Target: an elastic constant C33 of 312.1 GPa, within 8.0 GPa. Candidates: 12 crystals of the NiAs type. Method: MACE-MPA-0 in MACE, one crystal per run. Previous calculations provide the volume per atom for every candidate:

| candidate | volume per atom (Å³) |
|---|---|
| PtSb | 21.469 |
| PtPb | 23.037 |
| FePd | 14.074 |
| NbSe | 17.567 |
| NbPt | 19.195 |
| PtBi | 23.626 |
| AuSn | 23.848 |
| CoRu | 12.522 |
| NiSb | 17.749 |
| NbCu | 16.850 |
| SmGd | 33.147 |
| NiS | 13.468 |

We rely on a trend seen earlier for crystals of the NiAs type: where the volume per atom is larger, the elastic constant C33 is mostly lower. This helps decide which candidate comes next.

Starting with PtSb, we obtain 224.3 GPa. That is below the target, so the next candidate should have a smaller volume per atom: NbCu, whose volume per atom is 16.850 Å³. It gives 145.4 GPa. The rule of thumb failed for NbCu, whose result moved away from the target. Volume per atom is only part of the picture, and the search goes on. Since the value is too low, the next choice is CoRu, whose volume per atom of 12.522 Å³ is smaller. It yields 430.1 GPa. The last two results, joined by a straight line, indicate a volume per atom of about 14.316 Å³. The next candidate is therefore FePd, whose volume per atom of 14.074 Å³ is closest, and the calculation gives 316.3 GPa. This is close enough to the target, and the search among the candidates ends here after four runs.